This section seeks the strain along [001] under uniaxial stress that brings the Fermi velocity of NiSi2 (fluorite) to 6.54 ×10⁵ m/s within 0.01 ×10⁵ m/s, using a series of PBEsol calculations in the unnamed plane-wave code. The set of settings at which calculations were possible is limited to -2.25, -1.5, -0.75 and 0 %.

The first calculation, at 0 %, gives 6.61 ×10⁵ m/s. A value that is too high at an extreme setting leaves only one direction open. Accordingly, -1.5 % was examined next, and it gave 6.54 ×10⁵ m/s. The target is thus reached within the tolerance, and the search ends here.